Effective hole mass across crystals that contain nitrogen and the search for a target value

Which of these 13 crystals that contain nitrogen has an effective hole mass of 1.06 mₑ, within 0.04 mₑ? To find out, I calculate the effective hole mass for one candidate at a time with GLLB-SC in GPAW 26.7.0. The structures used here come from an earlier relaxation with rev-vdW-DF2, not with the method used for these values. From earlier calculations, the minimum direct gap of each candidate is already known. Here they are:

```
candidate	structure	minimum direct gap (eV)
Ge2NF	Pmn2_1	1.462
HgPI2N	Amm2	1.976
MoSiBr4N2	Amm2	3.030
MoSiH4N2	Amm2	2.991
Ge2IN	Pmn2_1	1.541
BN	Fmm2	7.234
ScB2N3	Fmm2	3.746
Ge2NCl	Pmn2_1	1.593
Ge2BrN	Pmn2_1	1.613
GaB3P2N2	P3m1	0.327
B6SbN5	R32	1.933
B6PN5	R32	3.472
AlBN2	Amm2	5.454
```

What helps here is that, for crystals that contain nitrogen, earlier results show a larger minimum direct gap mostly going with a larger effective hole mass. I picked candidates on that basis.

The first candidate was Ge2NF, with an effective hole mass of 0.77 mₑ.

That is too low, so the next candidate has a larger minimum direct gap: MoSiH4N2, with 2.991 eV. It gave 1.07 mₑ.

That matches the target of 1.06 mₑ within the tolerance, so this is the crystal I was looking for. It took two runs to find it.